The aim is to find the pressure that gives RuPbP2 (R3m) a density of states near the Fermi level of 0.60 states/eV per atom, within 0.01 states/eV per atom. This is worked out with a series of calculations using revTPSS in VASP. For the geometry, an earlier relaxation with PBEsol was used. The possible settings are 0, 2, 4, 6 and 8 GPa. Runs at other values are not an option.

The first run, at 0 GPa, gives 0.65 states/eV per atom. The opening run sat at one end of the range of settings, and its value was too high. With only one direction left to explore, we move to 2 GPa, which produces 0.63 states/eV per atom.

The step was in the right direction but too short, so we go on to 6 GPa and get 0.58 states/eV per atom. The last two runs, joined by a straight line, reach the target at roughly 4.4 GPa. So the next run is at 4 GPa, the nearest setting available, giving 0.60 states/eV per atom. That is close enough, and the search ends.